Using GFN1-xTB in tblite, we looked for the biaxial strain in its plane at which the band gap of WMoS4 (single layer) comes to 1.485 eV, allowing a deviation of 0.040 eV. Calculations are available only at 0, +1, +2 and +4 %, so the answer is limited to these settings.

We started at 0 %, which gives 1.692 eV.

With the first run at an extreme setting giving too high a value, there was only one way to go, and +2 % was run next, giving 1.286 eV.

The last two runs, joined by a straight line, suggest roughly +1.0 %, and the nearest setting we could use, +1 %, yields 1.481 eV.

That is close enough to the target, 1.485 eV, and the search stops here after three runs.